We look for the biaxial strain in its plane that gives SnTeSe (single layer) a mean nearest-neighbour distance of 2.8546 Å, to within 0.0020 Å, using r2SCAN in GPAW 26.7.0. We can run the calculations only at 0, +1.2, +2.4 and +3.6 %.

We begin with 0 %, which yields 2.8118 Å. We know that stretching a crystal usually moves its atoms apart. With the value too low, the next setting is +2.4 %, and it returns 2.8402 Å. Drawing a straight line through the last two points puts the target near +3.6 %. At +3.6 %, the nearest option, we obtain 2.8546 Å. This is within the tolerance, so the search stops here.